At what strain along [010] under uniaxial stress does the mean nearest-neighbour distance of Fe2Co3Ni3 (Fmmm) equal 2.4303 Å to within 0.0010 Å? This is determined by PBEsol calculations in the unnamed code. Calculations are available only at the following settings: -4.5, -3, -1.5 and 0 %.

The search begins at 0 %, where the value obtained is 2.4587 Å.

The setting -3 % is chosen next, since the value so far is too high and stretching a crystal usually moves its atoms apart. The calculation at -3 % gives 2.4395 Å.

Assuming a straight line through the last two results, the target lies near -4.4 %. The run is made at the closest available setting, -4.5 %, and gives 2.4306 Å.

The value at -4.5 %, 2.4306 Å, satisfies the target of 2.4303 Å.

A complete record of the runs, in the order carried out, is given below.

```
strain (%)  mean nearest-neighbour distance (Å)
0                                        2.4587
-3                                       2.4395
-4.5                                     2.4306
```